Among 10 crystals of three elements, we look for a minimum direct gap of 0.70 eV, with a tolerance of 0.09 eV. The minimum direct gap is calculated with optB88-vdW in VASP 6.6.1, one crystal after another. The structures used here come from an earlier relaxation with r2SCAN+D3(BJ).

The mean atomic mass is already known for every candidate and is listed below.

```
candidate	structure	mean atomic mass (u)
W2Se3S	P-6m2	106.1
HfPtSe4	P2/m	114.9
ZnH6C2	P2_1/c	10.6
W4Te3Se5	Pm	126.1
Ga3InTe4	P3m1	104.3
ZnSi2H6	P2_1/c	14.2
H3SeC4	P2_1/c	16.3
Mo2Se3S	P-6m2	76.8
Ga3InSe4	P3m1	80.0
W2Se3S	C2/m	106.1
```

Earlier results for crystals of three elements show that those with a higher mean atomic mass mostly have a smaller minimum direct gap. This guides the choice of candidates. We start with Ga3InTe4, which gives 0.36 eV. We need a higher value, so we choose Mo2Se3S with its lower mean atomic mass of 76.8 u. It gives 0.63 eV. Mo2Se3S gives 0.63 eV, which meets the target. We needed two runs.